### Finding the shear strain between [1-100] and [0001] that gives GaN (wurtzite) a chosen mean nearest-neighbour distance

At what shear strain between [1-100] and [0001] does the mean nearest-neighbour distance of GaN (wurtzite) come to 1.9694 Å, within 0.0004 Å? I answered this with PBE calculations in CP2K 2026.2. Because the available runs cover just 0, +1.5, +3 and +4.5 %, the question can only be answered to the resolution of these settings.

A first run was made at 0 %, and the result is 1.9756 Å. The first run used the setting at one end of the available range, and the value it gave was too high. This meant that only the settings on one side of it were left to try, so the next run used +1.5 %, which gave 1.9725 Å. A linear estimate from the last two runs puts the target at roughly +3.0 %, so the next run was at +3 %, the closest setting available. It gives 1.9695 Å. This lies close enough to the target of 1.9694 Å, and the search was therefore stopped after three runs.